### Matching a chosen formation energy within crystals of space group P1 that contain germanium

Of 10 crystals of space group P1 that contain germanium, one is sought whose formation energy is -0.51 eV/atom, within 0.05 eV/atom. Runs use PBEsol in VASP 6.6.1, one candidate after another.

Known in advance for every candidate is its mean atomic mass, given here.

| candidate | mean atomic mass (u) |
|---|---|
| Zn2Ge2SbAsP2 | 66.8 |
| Hg2GeSnBi3P | 156.3 |
| HfMn3Fe3Si5Ge | 55.7 |
| Si3GeAs4O2 | 48.9 |
| GeSnTeS3 | 69.2 |
| Si11GeN16 | 21.6 |
| HfSiGe2N4O2 | 44.0 |
| Cd2GeSnP4 | 67.5 |
| Hg2GeSnAs3P | 106.0 |
| Hg2GeSnSb3P | 123.6 |

Earlier results for crystals of space group P1 that contain germanium show that those with a higher mean atomic mass mostly have a higher formation energy. This guides the choice here, though the rule is drawn from crystals of space group P1 that contain germanium only.

Zn2Ge2SbAsP2 is calculated first and gives -0.10 eV/atom. Above the target, so the search moves to a lower mean atomic mass. HfSiGe2N4O2, with 44.0 u, gives -1.27 eV/atom. A straight line through the last two results puts the target at a mean atomic mass of about 58.8 u. Of those left, HfMn3Fe3Si5Ge comes nearest (55.7 u) and gives -0.54 eV/atom. This is the crystal that was looked for, so the search ends here.